We calculate the formation energy of 12 crystals that contain tantalum one by one with PBEsol in VASP until one reaches -1.05 eV/atom within 0.10 eV/atom.

The following table collects the mean nearest-neighbour distance of the candidates from earlier calculations.

| candidate | mean nearest-neighbour distance (Å) |
|---|---|
| MgTaVO6 (Cm) | 1.818 |
| TaNb2CN2 (I4mm) | 2.161 |
| TaNb3P4 (C2) | 2.514 |
| Li2TaNbO6 (Fm-3m) | 2.125 |
| Ta3NbC4 (Cmmm) | 2.216 |
| HfTa3C2 (C2/m) | 2.190 |
| TaCrSe4 (Cmmm) | 2.469 |
| TaAlO4 (P2/c) | 1.901 |
| Ta2W3N5 (Cm) | 2.182 |
| TiTa (CsCl type) | 2.796 |
| TaWMo2 (P2/m) | 2.732 |
| TaIr2 (P6_422) | 2.669 |

Earlier results for crystals that contain tantalum show that those with a larger mean nearest-neighbour distance mostly have a higher formation energy, and this guides the choice. Our first calculation, for TaIr2, yields a formation energy of -0.38 eV/atom. Too high. We therefore turn to TaNb3P4, whose mean nearest-neighbour distance is smaller at 2.514 Å, and obtain -1.09 eV/atom. This is the crystal in question, and the search ends after two runs.